Finding the strain along [1-100] under uniaxial stress that gives Sc3InN4 (R-3m) the wanted volume per atom

Problem: at which strain along [1-100] under uniaxial stress does the volume per atom of Sc3InN4 (R-3m) reach 11.864 Å³, to within 0.006 Å³? We answer this with CHGNet 0.3.0 calculations in the chgnet package. Keep in mind that calculations are available only at -1.5, -0.75, 0, +0.75 and +1.5 %, so the answer has to be one of these settings.

Starting at 0 %, we find 11.878 Å³.

So far the result is too high. Recall that stretching a crystal usually gives it more volume. Following that, we try -0.75 % next and obtain 11.848 Å³. No setting meets the tolerance. The target of 11.864 Å³ lies between the results for -0.75 % and 0 %, which are neighbouring settings, but neither result is close enough. The closer of the two is 0 %, with 11.878 Å³. A straight line between the two results reaches 11.864 Å³ at about -0.35 %.